To find the share of Fe replaced by Co at which the volume per atom of TiFe (CsCl type) comes to 12.954 Å³ (within 0.020 Å³), I did a series of PET-OMat-S calculations with UPET 0.3.1. Runs are possible at 0, 25, 50, 75 and 100 % and at no setting in between.

The run at 75 % came first, with 13.140 Å³.

Since the value was too high and a single run gives no direction, I tried 25 % next and got 12.964 Å³. With that, the target of 12.954 Å³ is met within the tolerance, and the search is done.